## Crystals that contain phosphorus: search by Debye temperature

Among 14 crystals that contain phosphorus, one with a Debye temperature of 440 K (tolerance 10 K) is wanted. Candidates are calculated singly with PBEsol in the unnamed plane-wave code.

The table below lists the known mean atomic mass for every candidate.

| candidate | structure | mean atomic mass (u) |
|---|---|---|
| GaP | R-3m | 50.3 |
| Al2Ga4PN5 | C2 | 36.2 |
| AuSi2P3 | Imm2 | 57.7 |
| Al2AsP | Pmn2_1 | 40.0 |
| MgSn2P2 | R-3m | 64.7 |
| Ga3In2As2P3 | R3m | 68.2 |
| MgCdPb2P4 | I-4 | 84.4 |
| CuSi2P3 | Imm2 | 35.4 |
| CdPbP2 | I-42d | 95.4 |
| AlGa2In3P6 | C222 | 58.1 |
| Al5SbAsP3 | R3m | 42.5 |
| AlGa2P3 | I-4m2 | 43.2 |
| TaWMoP3 | R3 | 92.3 |
| Sr2Au2AsP | P-6m2 | 112.5 |

The choice of candidate follows a trend seen in earlier results for crystals that contain phosphorus: a higher mean atomic mass mostly comes with a lower Debye temperature.

For AuSi2P3, the first candidate, the calculated Debye temperature is 376 K. The result is below the target. We move to a lower mean atomic mass and try AlGa2P3 (43.2 u), which gives 457 K. That is too high, so a crystal with a higher mean atomic mass comes next: GaP, with a mean atomic mass of 50.3 u. It gives 431 K. This crystal matches the target of 440 K, and the search ends after three runs.